Crystals that contain lead: screening for a target band gap

Of 14 crystals that contain lead, the one whose band gap equals 3.21 eV to within 0.10 eV is to be identified. Calculations are done singly, with SCAN using VASP 6.6.1. From previous calculations, the following values of the formation energy are known for the candidates.

| candidate | structure | formation energy (eV/atom) |
|---|---|---|
| ZrPbSeO2 | P4/mmm | -2.049 |
| LaTiAlPbO6 | F-43m | -3.147 |
| Sr2ZrPbO6 | Fm-3m | -2.753 |
| PbS2 | I4/mcm | -0.394 |
| Si3GeSnPb3 | Cm | 0.314 |
| Na2PbO2 | C2/c | -1.353 |
| TiNbPb2O6 | P4/mmm | -2.400 |
| Si2Ge3Pb2C | Pmm2 | 0.360 |
| CaZr2PbO6 | P4/mmm | -3.096 |
| Ag2PbO2 | C2/c | -0.669 |
| CsPbF3 | cubic perovskite | -2.725 |
| MgPbAs2 | P3m1 | -0.198 |
| CaHfPb2O6 | P4mm | -2.318 |
| Na2Li4HgPb | P4/mmm | -0.328 |

Previous results for crystals that contain lead point to an opposing tendency, namely that a higher formation energy mostly accompanies a smaller band gap. This informs the choice.

First, Ag2PbO2 was calculated, giving 1.36 eV. The value lies below the target. The next calculation was for TiNbPb2O6, which has a lower formation energy (-2.400 eV/atom), and the result was 0.00 eV. For TiNbPb2O6, the result moved in the wrong direction. This shows that the formation energy is not all that matters. The search continues with the remaining candidates. As the value is too low, the search moved to a lower formation energy, choosing CaZr2PbO6 (-3.096 eV/atom). The calculation gave 3.17 eV. The result matches the target of 3.21 eV, so this is the crystal that was looked for. The search took three runs.